At which share of Ti replaced by Nb does the Poisson's ratio of TiB2 (P6/mmm) come to 0.174, within 0.004? This is determined here with PBEsol calculations carried out in VASP. Runs can be carried out only at 0, 33.3, 66.7 and 100 %, so the answer has to be found among these settings.

The first calculation, at 0 %, gives 0.120. With the first run at an extreme setting and its value too low, all remaining choices lay on one side. Of these, 66.7 % was taken next. Its result was 0.174. The value now agrees with the target of 0.174 within the tolerance, and the search is complete after two runs.